Searching among crystals that contain oxygen for a wanted volume per atom

We want to find, among 11 crystals that contain oxygen, a crystal with a volume per atom of 8.15 Å³, allowing 0.20 Å³ either way. The volume per atom is calculated for one candidate after another with rev-vdW-DF2 in VASP 6.6.1.

Here is the mean atomic mass of each candidate, known before the search begins.

| candidate | structure | mean atomic mass (u) |
|---|---|---|
| WSnO5 | Pmc2_1 | 54.65 |
| Ga2SeSO | P-6m2 | 53.30 |
| Sc2CdSnO6 | P-3m1 | 41.70 |
| FeH2O2 | C2/m | 17.97 |
| PbSeO3 | P2_1/m | 66.83 |
| CuSnO3 | Pmma | 46.05 |
| NiO2 | Fmmm | 30.23 |
| NiBiSO2 | Pmm2 | 66.35 |
| SnO | Cmc2_1 | 67.35 |
| CuSn5O6 | P4mm | 62.76 |
| Cr2SnPbO6 | P4mm | 52.59 |

Earlier results for crystals that contain oxygen show that those with a higher mean atomic mass mostly have a larger volume per atom. We can use this to guide our choice.

Our first calculation is for CuSn5O6, with a result of 17.13 Å³. Too high. The next candidate should have a lower mean atomic mass, so we take FeH2O2, at 17.97 u, and get 8.17 Å³. This crystal matches the target closely enough, and the search is complete.